Our task is to locate the biaxial strain in the (001) plane that brings the volume per atom of V2Cd2O7 (C2/m) to 13.779 Å³, within 0.020 Å³, by means of r2SCAN calculations in VASP. Runs may be carried out at -3.6, -2.4, -1.2 and 0 %, and at no other settings.

A first calculation at 0 % gives a value of 14.184 Å³. As the value found so far is too high and stretching a crystal usually gives it more volume, the search continues with -2.4 %. The result at this setting is 13.914 Å³. From a linear estimate based on the last two runs, the target should be reached at about -3.6 %. The run at -3.6 %, the nearest possible setting, gives 13.775 Å³. The result therefore meets the target within the tolerance. In total, three runs were needed.